# Crystals that contain cadmium: screening by minimum direct gap

This record asks which of 9 crystals that contain cadmium has a minimum direct gap of 1.056 eV, to within 0.040 eV. The minimum direct gap is calculated for one candidate at a time with WC in GPAW. All structures were relaxed with PBE in an earlier step, and were not relaxed again for these calculations.

The mean atomic mass of each candidate is already known and is listed below.

| candidate | mean atomic mass (u) |
|---|---|
| Ga2CdTe4 (I-4) | 108.89 |
| ZnCdPb6Se8 (P2/m) | 128.30 |
| CdSi2SnO7 (C2) | 36.30 |
| Cd6Te5S (Cm) | 112.04 |
| CdSe (zinc blende) | 95.69 |
| Cd2GeSnO6 (R3) | 51.22 |
| Mg3Cd3Te5Se (P3m1) | 93.93 |
| Cd2WGeO6 (R3) | 57.73 |
| CdPdO2 (Pmna) | 62.71 |

Among crystals that contain cadmium, a higher mean atomic mass has mostly gone with a smaller minimum direct gap in earlier results. The search used this as a guide.

Starting with Cd6Te5S, the calculated minimum direct gap is 0.343 eV. The value is below the target, so Mg3Cd3Te5Se is chosen for its lower mean atomic mass of 93.93 u. Its result is 1.052 eV. As this is close enough to the target of 1.056 eV, no further crystals were examined.